Locating the biaxial strain in the (001) plane at which Ni3Sn2 (Pnma) attains a given volume per atom

We seek the biaxial strain in the (001) plane at which the volume per atom of Ni3Sn2 (Pnma) equals 14.47 Å³ to within 0.04 Å³. The calculations use PET-MAD-S 1.6 as implemented in UPET 0.3.1. Runs are limited to -2, -1, 0, +1 and +2 %, and no intermediate settings are available.

A first calculation is made at 0 % and gives 14.84 Å³.

So far the value is too high. It is known that stretching a crystal usually gives it more volume. The search therefore moves to -1 %, which gives 14.66 Å³.

Drawing a straight line through the two most recent points gives about -2.1 % for the target. The closest setting we can use is -2 %, and it yields 14.48 Å³.

The result is within the tolerance of the target value, so no further runs are needed.